We sought, among 16 crystals of space group Pmm2, a crystal with a minimum direct gap of 0.46 eV, within 0.10 eV. The minimum direct gap was calculated for one candidate at a time with PBE in SIESTA.

Earlier calculations provide the formation energy for every candidate. These values are collected in the following table.

```
candidate  formation energy (eV/atom)
CsInSO                         -1.144
KLaHf2O6                       -3.431
KLaZr2O6                       -3.372
LiAgGeO3                       -1.312
ZrTiPb2O6                      -2.535
TaNb3N4                        -1.344
Ba2In2O5                       -2.082
NaZn2TlF6                      -2.404
KLaTi2O6                       -3.249
YAl2InN4                       -1.046
HgPbTeSe                       -0.286
BaCaPI                         -1.264
ScAl2InN4                      -1.137
Ta2O5                          -2.820
NbAlPb2O6                      -2.271
CsYSO                          -2.176
```

The choice of the next candidate draws on earlier results for crystals of space group Pmm2, in which a higher formation energy was mostly accompanied by a smaller minimum direct gap.

1. Starting with ZrTiPb2O6, the calculated minimum direct gap is 2.41 eV.
2. The value lies above the target. The next candidate, YAl2InN4, has a higher formation energy of -1.046 eV/atom and yields 0.51 eV.

The search thus ends with this crystal, whose value agrees with the target of 0.46 eV within the tolerance.